The aim is to find, among 9 crystals of space group Cmc2_1, a crystal whose Young's modulus is 93 GPa to within 7 GPa. Candidates were calculated one after another using PET-OMat-S+D3(BJ) in UPET 0.3.1.

Earlier calculations provide the mean nearest-neighbour distance for every candidate, as given in the following table.

```json
[
  {"candidate": "GaIn2Sb3", "mean nearest-neighbour distance (Å)": 2.715},
  {"candidate": "Si2N2O", "mean nearest-neighbour distance (Å)": 1.672},
  {"candidate": "In2BN3", "mean nearest-neighbour distance (Å)": 1.783},
  {"candidate": "In3BN4", "mean nearest-neighbour distance (Å)": 1.855},
  {"candidate": "GaIn2P3", "mean nearest-neighbour distance (Å)": 2.422},
  {"candidate": "Ge2N2O", "mean nearest-neighbour distance (Å)": 1.801},
  {"candidate": "ScIn2N3", "mean nearest-neighbour distance (Å)": 2.120},
  {"candidate": "Na2Se2S", "mean nearest-neighbour distance (Å)": 2.535},
  {"candidate": "CdHg2S3", "mean nearest-neighbour distance (Å)": 2.548}
]
```

Within crystals of space group Cmc2_1, the mean nearest-neighbour distance and the Young's modulus have mostly moved in opposite directions in earlier results, those with a larger mean nearest-neighbour distance having a lower Young's modulus. The next candidate is chosen accordingly.

The first candidate is Na2Se2S, whose Young's modulus comes out as 33 GPa. To raise the result, a candidate with a smaller mean nearest-neighbour distance is needed. ScIn2N3, at 2.120 Å, gives 128 GPa. As the result exceeds the target, the search moves to a larger mean nearest-neighbour distance. The next candidate, GaIn2P3 (2.422 Å), yields 95 GPa. Since the value is within the tolerance, this crystal is identified as the one sought, and no further candidates need to be examined.